Calculations with GLLB-SC in GPAW are used to find the strain along [001] under uniaxial stress at which the minimum direct gap of ZrHfO4 (Cmmm) equals 6.717 eV within 0.009 eV. The crystal structures were relaxed beforehand with PBEsol. Runs are restricted to -1.6, -0.8, 0, +0.8 and +1.6 %, and the search is confined to these settings.

A first run at +0.8 % yields 6.760 eV. That is too high, and one run does not show which way to go, so a second run follows at −0.8 %. It gives 6.669 eV. A linear estimate puts the target at roughly +0.04 %, so the next run is at 0 %, the closest setting. It gives 6.717 eV. That result is within the tolerance, and the search stops after three runs.

The table below lists every run described above, in the order in which they were made.

```
strain (%)  minimum direct gap (eV)
0.8                           6.760
−0.8                          6.669
0                             6.717
```